Dependence of the mean nearest-neighbour distance of WMoS4 (R3m) on biaxial strain in the (0001) plane

For WMoS4 (R3m), the biaxial strain in the (0001) plane was sought at which the mean nearest-neighbour distance equalled 2.4120 Å to within 0.0020 Å. The mean nearest-neighbour distance was calculated with PBE+D3(BJ) using VASP. The calculations were restricted to -2.4, -1.2, 0, +1.2 and +2.4 %, and no other settings were available.

The initial setting was 0 %, for which 2.4030 Å was obtained.

The current value was too low, and because stretching a crystal usually moves its atoms apart, the search turned to the side this implied. At +2.4 % the result was 2.4200 Å.

The last two results, joined by a straight line, pointed to roughly +1.3 %. Since +1.2 % was the nearest available setting, the run was made there, giving 2.4113 Å.

As this was within the tolerance, the search stopped at that point.

All runs from the preceding account are collected in the table below, in chronological order.

| strain (%) | mean nearest-neighbour distance (Å) |
|---|---|
| 0 | 2.4030 |
| 2.4 | 2.4200 |
| 1.2 | 2.4113 |